This record follows a search for the pressure that brings the mean nearest-neighbour distance of LaTaP2Cl2 (R-3m) to 2.6064 Å, within 0.0020 Å. All runs used PBE in VASP. Results can be looked up for the settings 0, 2, 4 and 6 GPa, but not for any intermediate setting.

At 2 GPa, the first run gives 2.5906 Å. We know that pressure usually brings the atoms closer together. With the value too low, the next run uses 0 GPa and gives 2.6073 Å.

This is within the tolerance, so the search stops here. Between the runs, the value should pass exactly 2.6064 Å at about 0.11 GPa, judging by interpolation.